# Which of the crystals that contain indium meets a target minimum direct gap

Among 14 crystals that contain indium, one with a minimum direct gap of 1.311 eV within 0.080 eV is the goal. We compute the minimum direct gap candidate by candidate with rev-vdW-DF2 in CP2K. The crystal structures rest on a relaxation with r2SCAN, carried out before the present calculations. The table below lists the mean atomic mass of each candidate, which is already known.

\begin{tabular}{lr}
\hline
candidate & mean atomic mass (u) \\
\hline
Cs3RbLi2In2F12 (R3m) & 47.78 \\
In2Ge2O7 (Fd-3m) & 44.26 \\
InI (Cmcm) & 120.86 \\
Al5InN6 (Cm) & 27.81 \\
AlInTl2Se4 (I-42m) & 108.31 \\
In2O3 (R-3c) & 55.53 \\
AlInO3 (P6\_3/mmc) & 37.96 \\
Sc3In2N5 (Immm) & 43.45 \\
Al2GaInO6 (Cm) & 33.45 \\
In2Sn2O7 (Fd-3m) & 52.64 \\
LiInSe2 (Pna2\_1) & 69.93 \\
YInN2 (C2/m) & 57.94 \\
Ga2In2AsP3 (Pmm2) & 67.12 \\
ScInN2 (Pmmn) & 46.95 \\
\hline
\end{tabular}

Earlier results for crystals that contain indium show that those with a higher mean atomic mass mostly have a smaller minimum direct gap, and this guides the choice of the next candidate.

We begin with ScInN2 and obtain 1.926 eV. The value lies above the target, and YInN2, with a higher mean atomic mass of 57.94 u, comes next. The calculation yields 1.345 eV. This crystal is the one the search looks for, so the search ends.